Here we search for the pressure that gives Cd4TeSeS2 (Pm) a density of 5.514 g/cm³, to within 0.010 g/cm³. The calculations are done with PBEsol, using VASP 6.6.1. We cannot choose any setting we like here. The only ones we can run are 0, 0.5, 1, 1.5 and 2 GPa.

Our first calculation is at 0 GPa, and the result is 5.369 g/cm³. Let us use what we know from physics. The current value is too low, and pressure raises the density. That points us toward 0.5 GPa, and the calculation gives 5.419 g/cm³. A straight line through the last two runs reaches the target at about 1.45 GPa. The nearest setting available is 1.5 GPa, and it gives 5.516 g/cm³. That result lies within the tolerance, and we can stop here. The search took three runs.